Among 12 crystals of four elements I want to find one with a formation energy of -0.81 eV/atom, within 0.10 eV/atom. The formation energy is computed with PBE in VASP for one candidate after another. Here is the mean nearest-neighbour distance of each candidate, as found in earlier calculations.

```
candidate          mean nearest-neighbour distance (Å)
Ni2PdRuGe4 (Pm)                                 2.4302
GaInCuO4 (R3m)                                  1.9984
LiNiAsO4 (I-4)                                  1.8073
TiAl8CuRh2 (Cmmm)                               2.5845
Zr2HfTiN4 (Imma)                                2.2435
LiMnFeNi (Pmmm)                                 2.5004
VW2Si4Ge2 (Fmmm)                                2.6187
HfTiGe2O8 (I-4)                                 1.8576
YSc2Al2N5 (C2/m)                                2.1426
AlCuSnAs2 (Pmmm)                                2.6323
ZrNbSnO6 (P3m1)                                 2.1430
Al3Co2CuW2 (Pmmm)                               2.5730
```

Among crystals of four elements, a larger mean nearest-neighbour distance has mostly gone with a higher formation energy in earlier results, so I let that steer the search. The first candidate is HfTiGe2O8. It gives -2.37 eV/atom. The value falls short, so I look for a larger mean nearest-neighbour distance and pick LiMnFeNi, at 2.5004 Å. Its result is 0.17 eV/atom. A straight line through the last two results puts the target at a mean nearest-neighbour distance of about 2.2524 Å. Of the crystals left, Zr2HfTiN4 comes nearest, at 2.2435 Å, and it gives -1.73 eV/atom. Drawing a straight line through the two latest points, I expect the target at a mean nearest-neighbour distance of about 2.3679 Å. I take Ni2PdRuGe4, at 2.4302 Å, the nearest one left, and obtain -0.31 eV/atom. I was aiming for -0.81 eV/atom. By the guiding rule and what I have computed, the mean nearest-neighbour distance of the crystal I am after should lie between 2.2435 Å and 2.4302 Å. None of the remaining candidates sits in that interval, so I end the search. The closest was Ni2PdRuGe4, at -0.31 eV/atom.